Which of 14 crystals that contain tantalum reaches a maximum zone-centre phonon frequency without LO shift of 218.6 cm⁻¹, within 20.0 cm⁻¹? To answer this, the maximum zone-centre phonon frequency without LO shift is calculated with PET-MAD-S 1.6 in UPET 0.3.1, one candidate after another. The table below lists the candidates together with their mean atomic mass, which is already known.

```
candidate  structure  mean atomic mass (u)
TaNbRe2         P2/m                   162
TaNbB2        P4/mmm                    74
Ta2NbRu3      P4/mmm                   126
TiTaMoSi6         P2                    55
Ta2VCN2         Amm2                    75
LiTaO3        P2_1/c                    47
TaVRu2        P4/mmm                   109
Ta2Nb2CN3       P3m1                    75
ZrTaC2        P4/mmm                    74
TaO2F         P4/mmm                    58
Ta3Sb          Pm-3n                   166
TaVSnC          Pmm2                    91
HfTa3C4       P4/mmm                    96
TaAlN         P4/nmm                    74
```

Among crystals that contain tantalum, a higher mean atomic mass has mostly gone together with a lower maximum zone-centre phonon frequency without LO shift in earlier results, which provides a guide for the search.

The first candidate is TaVSnC, and its maximum zone-centre phonon frequency without LO shift is calculated to be 699.4 cm⁻¹. Since this is too high, a crystal with a higher mean atomic mass is taken next: Ta3Sb, with a mean atomic mass of 166 u, which gives 203.7 cm⁻¹. It follows that this is the crystal being looked for, found after two runs.